Which pressure brings the lattice parameter a of ZrHf2N2 (R3m) to 3.198 Å? We accept results within 0.002 Å. Each run is done with VASP at the PBEsol level. Only the settings 0, 2.5, 5 and 10 GPa are available for runs.

The search begins at 0 GPa, with a result of 3.203 Å. The last result is too high. The relevant physics is that pressure usually shortens the lattice parameters. 5 GPa lies on the side this suggests. Its result is 3.179 Å.

The target lies between the results at 0 GPa and 5 GPa. So the next run is at 2.5 GPa, between them. It gives 3.191 Å. 0 GPa and 2.5 GPa are neighbours among the available settings. Their results bracket the target of 3.198 Å. Neither result is close enough. The better of the two is 0 GPa, which gives 3.203 Å. On a straight line between them, the target would sit at about 1.0 GPa.